Selecting from crystals that contain ruthenium a crystal with a chosen mean nearest-neighbour distance

Here the search runs over 9 crystals that contain ruthenium. The aim is a mean nearest-neighbour distance of 2.06 Å, within 0.03 Å, and each candidate is calculated separately with r2SCAN in the unnamed plane-wave code.

The mean atomic mass is already known for all candidates. It is listed in the following table.

\begin{tabular}{lr}
\hline
candidate & mean atomic mass (u) \\
\hline
NbRu3 (Cu3Au type) & 99.03 \\
AlCuIrRu (P4mm) & 95.95 \\
Ru4SiGe (P4/mmm) & 84.17 \\
NbRuO4 (Cmmm) & 43.00 \\
Al3Cu2Ru (P4/mmm) & 51.52 \\
TaAgPtRu (F-43m) & 146.24 \\
Al2CuRu (Cmme) & 54.64 \\
NbRuSb (half-Heusler) & 105.25 \\
TiRu2MoN4 (P3m1) & 50.25 \\
\hline
\end{tabular}

The choice is guided by what earlier results show for crystals that contain ruthenium: a higher mean atomic mass usually comes with a larger mean nearest-neighbour distance.

The first candidate is Ru4SiGe, whose mean nearest-neighbour distance comes out as 2.43 Å. To bring the value down, we move to a lower mean atomic mass and take NbRuO4, at 43.00 u. The calculation gives 2.00 Å. A straight line through the last two points meets the target at a mean atomic mass of about 48.74 u. The nearest candidate left, TiRu2MoN4 with 50.25 u, gives 2.04 Å. With this, the crystal that matches the target of 2.06 Å has been found.